Solving for the biaxial strain in the (010) plane at which HfTi3O8 (Cmmm) reaches a target strain normal to the plane

At which biaxial strain in the (010) plane does the strain normal to the plane of HfTi3O8 (Cmmm) come to 0.46 %, within 0.05 %? We answer this with PBE calculations in CP2K 2026.2. Only the following settings can be computed: -1.5, -0.75, +0.75 and +1.5 %.

First run: at +0.75 %, the value is -0.24 %.

The value so far is too low. We know that a crystal that is stretched in a plane usually gets thinner across it. The next setting is therefore -1.5 %. It gives 0.49 %.

This is within the tolerance. The search ends.